Progress on finding the pressure that gives Y4SiO8 (C2/m) the wanted volume per atom

We have been determining, by calculation with PBEsol in VASP, which pressure gives Y4SiO8 (C2/m) a volume per atom of 12.95 Å³ to within 0.03 Å³. The set of settings we were able to run comprises 0, 1.5, 3 and 6 GPa and nothing else.

A first run at 0 GPa yielded 13.45 Å³.

Since pressure lowers the volume per atom, and the value found so far was too high, the search shifted to 3 GPa, where the result was 13.19 Å³.

A linear estimate from the latest two points places the target at roughly 5.8 GPa, and the run at the nearest setting, 6 GPa, returned 12.94 Å³.

The result matches the target of 12.95 Å³ within the tolerance, and with three runs made the search was finished.